### The effective hole mass of crystals of three elements and the search for a target value

The question is which of 9 crystals of three elements has an effective hole mass within 0.080 mₑ of 2.891 mₑ. Calculations with r2SCAN+D3(BJ) in VASP are made for one candidate after another. Earlier calculations provide the band gap of the candidates. The following table summarises them.

```
candidate  structure  band gap (eV)
ZrMo2O8        P-3m1          3.589
GaInTe2        P-6m2          0.627
Al8Se5S3        P3m1          1.525
Pt2Sn3S10       C2/m          1.556
SrCaH4        P4/mmm          0.613
Sr2AuP       Heusler          0.815
TiPBr           P3m1          1.388
GePbBr6         P312          1.292
Al8Se7S           Pm          1.515
```

Earlier results for crystals of three elements show that those with a larger band gap mostly have a larger effective hole mass. This guides the choice of candidates.

The first calculation is for Pt2Sn3S10. It yields an effective hole mass of 1.423 mₑ. Since the result is too low, ZrMo2O8 is chosen next for its larger band gap of 3.589 eV. It yields 2.854 mₑ. The result meets the target of 2.891 mₑ within the tolerance. This crystal is the one sought, and the search ends after two runs.